# The shear modulus of crystals that contain yttrium and the selection of a candidate

Calculations with PET-OMat-S in UPET were made one candidate at a time to find which of 10 crystals that contain yttrium had a shear modulus of 133.9 GPa, with a tolerance of 3.0 GPa.

Values of the formation energy, known for each candidate from earlier work, are given in the table below.

```
candidate          formation energy (eV/atom)
YCdGe (P6_3/mmc)                      −0.4644
LiYAlSi2 (Imm2)                       −0.3468
YMn2Sb2 (P-3m1)                       −0.2580
Li4YNbN4 (P2/m)                       −0.9689
YZnSn (Imma)                          −0.4408
YRh3B (Pm-3m)                         −0.7878
YIrC2 (Amm2)                          −0.3453
Y3Hf3CoHg2 (Amm2)                     −0.2166
LuYCo4 (F-43m)                        −0.2386
YAl3N4 (Cmmm)                         −1.1669
```

For crystals that contain yttrium, earlier work had found that the shear modulus tended to be lower when the formation energy was higher. This served as a guide in choosing candidates. A first calculation, for Li4YNbN4, gave a shear modulus of 96.9 GPa. As the value was below the target, YAl3N4 was calculated next, having a lower formation energy, −1.1669 eV/atom. It gave 134.3 GPa. This crystal was therefore the one sought, and the search ended after two runs.